The task is to find the share of Na replaced by Ag that brings the band gap of NaLiS (half-Heusler) to 2.471 eV, within 0.100 eV, with HSE06 calculations in VASP. Structural relaxation had been carried out separately, with PBE. Calculations are available only at 0, 25, 50, 75 and 100 %.

The first run, at 0 %, gives 4.113 eV. The value from the first run, made at an extreme setting, exceeds the target. With the search thus confined to one side, 50 % follows and gives 2.682 eV. The last step went the right way but not far enough, so the next run is at 100 %. It gives 1.583 eV. The target lies between the results at 50 % and 100 %, so the next run is at 75 %, between them. It gives 2.138 eV. Between the neighbouring settings 50 % and 75 % the value passes through the target of 2.471 eV, but neither result is within the tolerance. Of the two, 50 % comes closest, with 2.682 eV. Interpolating linearly, the target would be reached near 60 %.